**The shear modulus of crystals of space group Cmmm: a targeted search**

The question is which of 15 crystals of space group Cmmm has a shear modulus of 113.56 GPa, within 4.00 GPa. We calculate the shear modulus for one candidate at a time, with MACE-MPA-0 in MACE 0.3.16. Previous calculations provide the volume per atom of all candidates, and we summarise them in the table that follows.

| candidate | volume per atom (Å³) |
|---|---|
| ZrSiO4 | 10.5 |
| SrCa2Cu3O6 | 12.6 |
| Cu5Pt | 12.7 |
| Fe2CoRh | 12.7 |
| Mg3GeO4 | 10.8 |
| FeCo2Sn3 | 17.2 |
| TaNbW4 | 16.7 |
| Ba2SrSn3O9 | 14.4 |
| CaPt3O6 | 12.3 |
| Ba3Ni | 50.1 |
| CoPt3Si8 | 15.5 |
| LiTa2AgS6 | 20.7 |
| LaCo4Ni | 14.6 |
| Ca8Bi4SO | 29.7 |
| Zr2InCuAu | 19.6 |

The choice is guided by earlier results for crystals of space group Cmmm. In those, crystals with a larger volume per atom mostly show a lower shear modulus. We start with Zr2InCuAu and obtain a shear modulus of 32.97 GPa. Since we are below the target, we move to a smaller volume per atom. ZrSiO4, at 10.5 Å³, gives 116.67 GPa. The search is complete: this is the crystal we were after, found after two runs.